The aim is to find the strain along a shortest lattice vector under uniaxial stress that brings the ionisation energy of Pt3SnSe6S2 (single layer) to 5.41 eV, within 0.01 eV. Each run is an RPBE calculation in GPAW. Structural relaxation was done beforehand, with PBE. For reference, the available settings are -1.6, -0.8, 0, +0.8 and +1.6 %, and no others.

At 0 %, the first calculation yields 5.35 eV. The value is below the target, and a single run cannot tell the direction, so we try +0.8 % next. The result is 5.40 eV. The result meets the target within the tolerance, which ends the search after two runs.